We look for the biaxial strain in the (001) plane at which the density of Ti2TaNbRu4 (P4/mmm) reaches 10.755 g/cm³ within 0.009 g/cm³, and answer this with PBEsol calculations in VASP. Calculations are possible at 0, +0.8, +1.6 and +2.4 % and at no intermediate or further settings.

Our first run uses +2.4 % and returns 10.705 g/cm³. So far the result is too low, and stretching a crystal usually lowers its density. The search therefore continues with +1.6 % and obtains 10.757 g/cm³.

The value falls within the tolerance, and the search concludes here. Between the runs, the value of exactly 10.755 g/cm³ corresponds to about +1.631 %.